### Finding the pressure that gives Li2O (antifluorite) the wanted lattice thermal conductivity at 300 K

The aim here is to find the pressure at which Li2O (antifluorite) has a lattice thermal conductivity at 300 K of 50.7 W/(m K), within 1.0 W/(m K). The calculations use PET-MAD-S 1.6 in UPET. Runs exist for 0, 3, 6 and 9 GPa and for no other settings.

Starting at 6 GPa, we get 41.9 W/(m K). This is too low. A single run can't tell us which way to move, so the next run is at 9 GPa, giving 50.0 W/(m K). This is close enough to the target of 50.7 W/(m K), and the search ends after two runs.